Which of 9 crystals with the Heusler structure that contain silicon has a maximum atomic spin moment of 2.8 μB, within 0.1 μB? The maximum atomic spin moment is calculated with LDA in FLEUR, one candidate at a time. The geometries come from an earlier relaxation with PBEsol. For each candidate, the density of states near the Fermi level from earlier calculations is as follows.

| candidate | DOS within 0.2 eV of the Fermi level (states/eV per atom) |
|---|---|
| MnAg2Si | 0.4 |
| Co2RuSi | 1.6 |
| MnCo2Si | 0.4 |
| MnGa2Si | 1.0 |
| MnNi2Si | 0.7 |
| MnRh2Si | 0.6 |
| CrCo2Si | 0.7 |
| CoNi2Si | 1.3 |
| VMn2Si | 0.8 |

Earlier results for crystals with the Heusler structure that contain silicon show that those with a higher density of states near the Fermi level mostly have a smaller maximum atomic spin moment. This guides the choice here.

First: Co2RuSi, with a maximum atomic spin moment of 1.2 μB.

Too low, so next is MnGa2Si, with its lower density of states near the Fermi level (1.0 states/eV per atom). It comes out at 2.9 μB.

This crystal is the one looked for, found after two runs.